Crystals of three elements: locating a target maximum zone-centre phonon frequency without LO shift

Problem: find one of 12 crystals of three elements with a maximum zone-centre phonon frequency without LO shift of 400.9 cm⁻¹, allowing 20.0 cm⁻¹. Calculations use PET-OMAD-S in UPET 0.3.1, one candidate at a time. Known values of the mean atomic mass for the candidates are as follows.

```
candidate,structure,mean atomic mass (u)
PdAsSe,P2_13,86.8
Hf3NbN4,Cmmm,85.6
HfSnSe4,Imma,102.2
Ti2PtW,P4/mmm,118.7
In7As2N5,R3m,73.1
RbLaO2,R-3m,64.1
Pb5SeS4,Immm,124.3
HfWO4,Pc,71.1
LiLaSi,P6_3/mmc,58.0
VMo3C2,Pc,60.5
Al2CdAg5,Pmm2,88.2
SrAl2Ag2,I4/mmm,71.5
```

In earlier results for crystals of three elements, crystals with a higher mean atomic mass mostly have a lower maximum zone-centre phonon frequency without LO shift. This rule, which applies to crystals of three elements, directs the search. The first candidate is Pb5SeS4. Its maximum zone-centre phonon frequency without LO shift comes out as 206.0 cm⁻¹. This is too low, so a crystal with a lower mean atomic mass is tried next: HfSnSe4, whose mean atomic mass is 102.2 u. It gives 223.0 cm⁻¹. The result falls short of the target. We therefore choose PdAsSe, whose mean atomic mass is lower (86.8 u), and obtain 222.5 cm⁻¹. The rule of thumb fails for PdAsSe: its result is further from the target. The mean atomic mass does not account for everything, so the search goes on. Being too low, this points towards a lower mean atomic mass. The candidate RbLaO2, with a mean atomic mass of 64.1 u, gives 393.4 cm⁻¹. The search therefore ends with this crystal.